Which of these 14 crystals of three elements has a density of 2.49 g/cm³, within 0.20 g/cm³? To find out, I calculate the density for one candidate at a time with TPSS in VASP. The mean atomic mass of each candidate is already known and is listed below.

```
candidate,structure,mean atomic mass (u)
ZrHfO4,P-4m2,55.6
Al3AsP2,Imm2,36.3
GeSnS2,Cm,63.9
GaIn7N8,Pmm2,61.6
Cd2TeS,R3m,96.1
CaZrP2,R-3m,48.3
Mg3Te2Se,Imm2,67.8
Ga6SbP5,P3m1,57.9
GaInSb2,R3m,107.0
InBN2,R3m,38.4
NiCu2Sn,Heusler,76.1
Al5AsP4,I-4,33.4
TiIrSi2,Pmc2_1,74.1
TiSiC2,P6_3mc,25.0
```

What helps here is that, for crystals of three elements, earlier results show a higher mean atomic mass mostly going with a higher density. I picked candidates on that basis. Starting with GaIn7N8, the result was 6.63 g/cm³. Since the result is above the target, I moved to a lower mean atomic mass and took Al5AsP4 (33.4 u), which gave 2.62 g/cm³. That matches the target of 2.49 g/cm³ within the tolerance, so this is the crystal I was looking for. It took two runs to find it.